The question here is which share of Ga replaced by In gives ScAl2Ga3N6 (Cm) a lattice parameter a of 11.790 Å, to within 0.030 Å. Calculations with PET-OMat-S, run in UPET 0.3.1, are used to answer it. Within this protocol, a run can be made at each of 0, 33.3, 66.7 and 100 %, and at no setting outside this list.

At 100 %, the starting point, the calculation gives 12.368 Å. The value obtained at the extreme setting used first is too high. This leaves only the settings on one side to be examined, beginning with 66.7 %, for which the calculation gives 12.207 Å. Since the last step fell short, the search continues in the same direction to 0 %, which gives 11.803 Å. At 0 %, with 11.803 Å, the target is met, after three runs in total.